To settle which pressure yields a density of 6.8 g/cm³ for CdPbS2 (P4/mmm), within 0.1 g/cm³, a series of PBE calculations was run in VASP. Runs are available at 0, 2, 4 and 6 GPa and at no other settings.

Starting at 0 GPa, the calculation returns 6.6 g/cm³. It is known that pressure raises the density. Since the value found so far is too low, the search shifts accordingly to 4 GPa, where the result is 7.0 g/cm³. On a linear estimate, the target lies at about 2.0 GPa. The nearest setting that can be used is 2 GPa, and it gives 6.8 g/cm³. The result sits close enough to the target to count as a hit, and the search finishes after three runs.